The task is to find which of 13 crystals that contain cadmium has a formation energy of 0.207 eV/atom, within 0.050 eV/atom. The formation energy is calculated for one candidate at a time with PBEsol in GPAW 26.7.0. For every candidate, the mean atomic mass is known beforehand and given below.

\begin{tabular}{lr}
\hline
candidate & mean atomic mass (u) \\
\hline
Li2CdSiS4 (I-42m) & 35.3 \\
CdAu3P6 (C2) & 88.9 \\
ZnCd2Br4F2 (Pmmm) & 72.0 \\
CdCuCl4 (I-4) & 53.0 \\
AlCd2AgS4 (Pmn2\_1) & 61.0 \\
Zn4Cd2Hg2P4Br3Cl (Fmm2) & 80.4 \\
CdGeSbP (R3m) & 84.4 \\
Mg2Cd3SeS4 (Imm2) & 59.3 \\
Cd3SeO2 (P-3m1) & 74.7 \\
Cd2Bi2O7 (Fd-3m) & 68.6 \\
CdSnAsN (R3m) & 80.0 \\
Cd3TeSeS (Cc) & 96.0 \\
Zn3CdCu4Ag4 (Pmm2) & 82.9 \\
\hline
\end{tabular}

In earlier results for crystals that contain cadmium, the formation energy has mostly been higher where the mean atomic mass is higher, so the mean atomic mass serves as a guide for picking candidates. For the first candidate, CdCuCl4, the calculation gives −0.774 eV/atom. That is too low, so the next candidate has a higher mean atomic mass: CdGeSbP, with 84.4 u. It gives 0.199 eV/atom. That settles it after two runs: this crystal is the one we were looking for.